The task is to find the share of Al replaced by Ga at which ScAlO3 (R32) has a band gap of 3.89 eV. A deviation of 0.02 eV is allowed. Each run is a calculation with PBE, done in SIESTA 5.4.2. Before these calculations, the structures had been relaxed with PBEsol. Only the following settings can be computed: 0, 25, 50, 75 and 100 %.

Start with 25 %. The calculation returns 4.34 eV. We are too high, but one run cannot show the way. The next run is at 50 %. It gives 4.26 eV.

The value moved toward the target but did not reach it. So we continue to 75 %. It gives 4.00 eV. The last step went the right way, but not far enough. So the next run is at 100 %, further on. It gives 3.89 eV. This meets the target of 3.89 eV within the tolerance. The search took four runs.

The next table sums up every run described above. The order is the order of the runs.

```
share replaced (%)  band gap (eV)
25                           4.34
50                           4.26
75                           4.00
100                          3.89
```